The target is a mean nearest-neighbour distance of 2.360 Å for Si5Ge (Pmma), with a tolerance of 0.002 Å. The setting varied is the pressure. Each run uses SevenNet-0 in SevenNet. Calculations are available only at 0, 1.5, 3 and 4.5 GPa.

The starting point is 0 GPa. There the value is 2.373 Å. A result that is too high calls for a change of setting. The change is chosen because pressure usually brings the atoms closer together. 3 GPa is taken next. It yields 2.349 Å. The last two runs define a straight line. It meets the target at about 1.6 GPa. The next run is at 1.5 GPa, the nearest available setting, and gives 2.360 Å. This value is close enough to the target. The search is complete.

Below, each run appears as one row. The rows follow the order in which the runs were made.

| pressure (GPa) | mean nearest-neighbour distance (Å) |
|---|---|
| 0 | 2.373 |
| 3 | 2.349 |
| 1.5 | 2.360 |